### Search among films with (001) faces for a target ionisation energy

Target: an ionisation energy of 6.823 eV, within 0.200 eV. Candidates: 16 films with (001) faces. Method: r2SCAN in GPAW 26.7.0, one candidate per run. All calculations start from structures relaxed earlier with PBEsol. Previous calculations provide the following band gap for the candidates.

```
candidate       crystal structure                     film  band gap (eV)
NiO(001)                rock salt                    4.1 Å          0.194
RbKH2(001)                      –  11 Å, Rb at the surface          2.937
Hf3Se2O4(001)                   –   8 Å, Se at the surface          1.270
Cu2S(001)                       –   8 Å, Cu at the surface          1.146
NaBH4(001)               P4_2/nmc                    5.8 Å          6.601
NaH(001)                rock salt                    7.2 Å          3.744
Cu4Au2S3(001)                   –   8 Å, Au at the surface          1.143
PbTe(001)               rock salt                    9.6 Å          0.974
HfO2(001)                       –    8 Å, O at the surface          4.667
TiSiO4(001)                  P2/c                    8.9 Å          2.064
BiVO4(001)                 I4_1/a                    5.8 Å          2.944
Mg3Ge2O5(001)                   –  10 Å, Ge at the surface          2.198
Os3Te2Se4(001)                  –   9 Å, Te at the surface          0.313
Ba5P4(001)                   Pnma                    8.4 Å          1.049
GaN(001)                        –   8 Å, Ga at the surface          0.757
BaI2(001)                    Pnma                   15.9 Å          4.206
```

Earlier results for films with (001) faces show that those with a larger band gap mostly have a higher ionisation energy. This guides the choice of candidates.

Run 1: RbKH2(001), with an ionisation energy of 3.337 eV. The result falls short of the target. Next comes NaBH4(001), whose band gap is larger at 6.601 eV. Result: 7.121 eV. The value is too high. The candidate HfO2(001) has a smaller band gap, 4.667 eV, and its result is 7.558 eV. The result for HfO2(001) runs against the expected trend. The band gap does not fully determine the outcome. Further candidates follow. Since the value is above the target, the search moves to a smaller band gap. NaH(001), at 3.744 eV, yields 4.370 eV. A straight line through the last two results puts the target at a band gap of about 4.454 eV. Of the remaining candidates, BaI2(001) comes nearest (4.206 eV) and gives 6.880 eV. The search ends with this crystal.